This search goes through 10 crystals with the rock-salt structure to find one whose maximum zone-centre phonon frequency without LO shift is 71.4 cm⁻¹, within 2.0 cm⁻¹. Candidates are run one at a time with PET-OMat-S+D3(BJ) in UPET. For each candidate, the volume per atom is already available from earlier calculations. The values are as follows.

```
candidate,volume per atom (Å³)
AgBr,23.495
BaS,32.599
NaBr,25.591
BaO,21.598
BaSe,36.077
CsBr,48.132
BaTe,42.785
YN,14.394
KBr,35.444
RbBr,40.888
```

To choose the next candidate, the workflow relies on earlier results for crystals with the rock-salt structure: in these, a larger volume per atom mostly comes with a lower maximum zone-centre phonon frequency without LO shift.

The search begins with BaTe, whose maximum zone-centre phonon frequency without LO shift is 95.2 cm⁻¹. Too high, so we choose a larger volume per atom. The next candidate is CsBr (48.132 Å³), which gives 72.4 cm⁻¹. This crystal therefore meets the target of 71.4 cm⁻¹, and the search is complete after two runs.